**A target effective hole mass among crystals that contain scandium**

Which of 9 crystals that contain scandium has an effective hole mass of 0.73 mₑ, to within 0.02 mₑ? The effective hole mass is calculated with PBE in GPAW, one candidate at a time. The table lists the band gap for each candidate, taken from earlier calculations.

```
candidate          band gap (eV)
ScBN2 (Cm)                 0.631
NaScSn2O6 (I-42m)          1.592
Sc2SO2 (I4/mmm)            1.741
ScAl2N3 (Cc)               2.942
YScAl2N4 (P4mm)            0.303
ScTaO4 (I4_1md)            3.177
ScPb2SbO6 (Imm2)           2.798
Sc2SeO2 (I4/mmm)           1.161
Sc2AlInN4 (Cm)             1.340
```

In earlier results for crystals that contain scandium, the effective hole mass was mostly larger where the band gap was larger. This rule, limited to crystals that contain scandium, informs the selection.

For Sc2AlInN4, the first candidate, the effective hole mass is 0.51 mₑ. Too low. The next candidate should have a larger band gap, so Sc2SO2 (1.741 eV) is tried. It gives 0.64 mₑ. Since the value is too low, ScPb2SbO6 is chosen for its larger band gap of 2.798 eV. Its result is 0.73 mₑ. ScPb2SbO6 gives 0.73 mₑ, close enough to 0.73 mₑ, after three runs in all.